Finding the biaxial strain in the (001) plane that gives TaNbAl2O8 (Cm) a chosen in-plane stress

Which biaxial strain in the (001) plane gives TaNbAl2O8 (Cm) an in-plane stress of -3.92 GPa? A deviation of up to 0.60 GPa is accepted. The in-plane stress is calculated with MACE-MPA-0+D3(BJ) in MACE. Runs are possible only at -1.5, -0.75, +0.75 and +1.5 %.

A first calculation at +0.75 % gives 2.49 GPa. Current value: too high. Because more stretching needs more tensile stress, we move to -1.5 %. Result: -5.34 GPa. A linear estimate from the last two points gives about -1.09 %. We run the closest available setting, -0.75 %, and get -2.59 GPa. Between -1.5 % and -0.75 % there is no further setting to try. Their results enclose -3.92 GPa but lie outside the tolerance. -0.75 % comes closest, with -2.59 GPa. Interpolating gives roughly -1.11 %.